Using PBE in GPAW, we search for the biaxial strain in the (001) plane at which the mean nearest-neighbour distance of NbP (I4_1md) equals 2.518 Å within 0.002 Å. Runs are possible only at -2, -1, 0, +1 and +2 %.

We start at 0 % and obtain 2.540 Å. It is known that stretching a crystal usually moves its atoms apart. With the value too high, the next setting is −2 %, and it gives 2.518 Å. This is within tolerance of the target, so the search ends.